From a set of 13 crystals of three elements, a crystal with a volume per atom of 9.4 Å³ is sought, with a tolerance of 0.9 Å³. The volume per atom is computed for one candidate at a time using PBEsol in VASP. The following table lists the candidates and their known mean atomic mass.

| candidate | mean atomic mass (u) |
|---|---|
| V6PN2 (P-31m) | 41 |
| Zr2CN (Pnnm) | 52 |
| ZrNb5N6 (R32) | 53 |
| ZnInB4 (Pmmm) | 37 |
| Hg3Te2Se (I-4m2) | 156 |
| NaMgF3 (Pnma) | 21 |
| Li7TiO6 (R3) | 14 |
| VSO (Cmmm) | 33 |
| Ba3SnS5 (I4/mcm) | 77 |
| Ca3Tl2Cd (P-3m1) | 107 |
| Li2IrO3 (C2/m) | 42 |
| Ba3Zr2O7 (I4/mmm) | 59 |
| K5CuSb2 (R-3m) | 63 |

Earlier results for crystals of three elements show that those with a higher mean atomic mass mostly have a larger volume per atom. This relation is used to guide the choice of candidates.

The search begins with NaMgF3. Its volume per atom is calculated to be 11.2 Å³. As the result is too high, a candidate with a lower mean atomic mass is taken next. For Li7TiO6 (14 u), the calculation gives 8.9 Å³. This is the crystal that was sought, and the search concludes here.